The question is which of 12 films that contain aluminium has an electron affinity of 4.6 eV, within 0.1 eV. Candidates were calculated one after another with HSEsol using VASP. The geometries were taken from an earlier relaxation with PBE. For each candidate, the band gap is known from previous calculations and is shown in the table below.

```
candidate,crystal structure,film,band gap (eV)
AlGa2Sb2As(11-20),P3m1,6.5 Å,0.718
AlAs(110),zinc blende,8.1 Å,1.799
ScAlN2(001),–,"9 Å, Al at the surface",1.507
Al3As2P(11-20),P3m1,6.0 Å,0.959
AlN(10-10),wurtzite,5.4 Å,3.681
Al2CS(11-20),R3m,3.5 Å,2.691
Al5AsP4(11-20),R3m,7.9 Å,1.993
Al2SbAs(100),P-4m2,14.8 Å,1.145
Al2GaSbAs2(11-20),P3m1,8.4 Å,1.530
AlGa2As3(100),I-4m2,4.1 Å,2.318
Al2InP2N(11-20),P3m1,7.5 Å,1.858
YScAlInN4(010),Cm,8.8 Å,2.238
```

In the search, use was made of the tendency, seen in earlier results for films that contain aluminium, of a larger band gap to go mostly with a smaller electron affinity. For Al2CS(11-20), the first candidate, the calculation gave 2.8 eV. This result is too low, so a candidate with a smaller band gap was taken next: AlGa2Sb2As(11-20), with a band gap of 0.718 eV. It gave 4.6 eV. Since the result corresponds to the target of 4.6 eV, this crystal was taken as the one sought.